Among 13 films with (100) faces, we looked for a crystal with a net spin moment per atom of 0.833 μB, within 0.040 μB. Each candidate was calculated separately with PBE in the unnamed code.

The density of states near the Fermi level of each candidate was already known from earlier calculations and is listed below.

```
candidate	crystal structure	film	DOS within 0.2 eV of the Fermi level (states/eV per atom)
VMnO4(100)	Pmn2_1	7.2 Å	0.20
FeNi(100)	C2/m	4.1 Å	1.17
La2NiS4(100)	I4/mmm	4.7 Å	0.65
Co2Cu(100)	I4/mmm	5.1 Å	0.89
Y5Mn5Al3As2(100)	–	10 Å, As at the surface	1.03
FeMoAs2(100)	Pmn2_1	8.4 Å	0.81
YTiO3(100)	Pnma	11.4 Å	0.27
FeNiB2(100)	I-4m2	4.4 Å	0.60
NbMnGe2Pb2(100)	–	8 Å, Pb at the surface	0.84
Mn2SiGe(100)	P2_1	9.2 Å	0.64
Co4NiRh2(100)	Imm2	6.5 Å	1.29
NbMnGe2Sn2(100)	–	8 Å, Sn at the surface	0.67
Ni2PtRu(100)	–	9 Å, Ru at the surface	1.66
```

Earlier results for films with (100) faces showed that those with a higher density of states near the Fermi level mostly had a larger net spin moment per atom, and this guided the choice of candidates. FeNi(100) was taken first, and its net spin moment per atom came out at 1.743 μB. With the result too high, we chose YTiO3(100), whose density of states near the Fermi level of 0.27 states/eV per atom was lower. Its calculation gave 0.200 μB. The last two results, joined by a straight line, suggested a density of states near the Fermi level of about 0.64 states/eV per atom. The next run was therefore for Mn2SiGe(100), at 0.64 states/eV per atom, and gave 0.844 μB. This crystal met the requirement, and no further candidates were checked.